# Which share of Al replaced by In gives Al4Sb3As (P-43m) the band gap we want?

At which share of Al replaced by In does the band gap of Al4Sb3As (P-43m) reach 0.16 eV, within 0.06 eV? We answer this with PBE calculations in Quantum ESPRESSO. The structures used here come from an earlier relaxation with PBEsol. You can only run the calculation at the following settings: 0, 25, 50 and 100 %.

Our first run is at 100 %. The result is 0.00 eV. Our first run sat at the end of the range of settings, and its value came out too low. Only settings on one side remain, so we try 25 % next, which gives 0.55 eV. We know the target lies between the results at 25 % and 100 %. So we calculate at 50 %, between these two, and obtain 0.28 eV. No setting reaches the target. The neighbouring settings 50 % and 100 % give results on either side of 0.16 eV, but neither is within the tolerance. The closest is 50 %, with 0.28 eV. A straight line between the two results reaches 0.16 eV at about 71 %.